Extinction coefficient at 193 nm of SiC (P3m1) as a function of strain along [1-100] under uniaxial stress

For SiC (P3m1), the strain along [1-100] under uniaxial stress is adjusted until the calculated extinction coefficient at 193 nm lies within 0.005 of 2.012. All runs use PBEsol in VASP 6.6.1. Calculations are available only at the following settings: -2, -1, 0, +1 and +2 %.

The search begins at 0 %, where the value obtained is 2.061.

The value is above the target. To find which way the setting must move, a second run is made at -2 %, which gives 2.009.

The deviation from 2.012 is within the tolerance. The search is complete after two runs.

By interpolation, the setting for exactly 2.012 is about -1.88 %.